## A search over the strain along the line at right angles to a shortest lattice vector under uniaxial stress for the maximum zone-centre phonon frequency without LO shift of C (single layer)

This section determines the strain along the line at right angles to a shortest lattice vector under uniaxial stress for which C (single layer) attains a maximum zone-centre phonon frequency without LO shift of 1220 cm⁻¹, to within 2 cm⁻¹, using MACE-MPA-0 calculations in MACE 0.3.16. Only the settings -1, -0.5, 0, +0.5 and +1 % are available for the runs.

As a starting point, a run at 0 % yields 1225 cm⁻¹. The result so far is too high, but with only one point the direction of change is not yet known. A second run at −1 % gives 1249 cm⁻¹. Since the last step led away from the target, the setting is moved to the opposite side, to +0.5 %, and gives 1220 cm⁻¹. This is close enough to the target to end the search, which took three runs in total.